MACE 0.3.16 calculations with MACE-MPA-0 guide the search. The target is a mean nearest-neighbour distance of 2.277 Å for HfC (rock salt), within 0.002 Å. We vary the pressure. We restrict the search to the settings we can compute, which are 0, 5, 10, 15 and 20 GPa.

We begin with 5 GPa. This gives 2.312 Å. Here pressure usually brings the atoms closer together. Our result is too high, so 10 GPa is the sensible next step. It yields 2.300 Å. Fit a straight line to the last two points. It predicts the target at about 19.6 GPa. At 20 GPa, the nearest setting, we obtain 2.277 Å. We are within the tolerance now, and the search stops after three runs.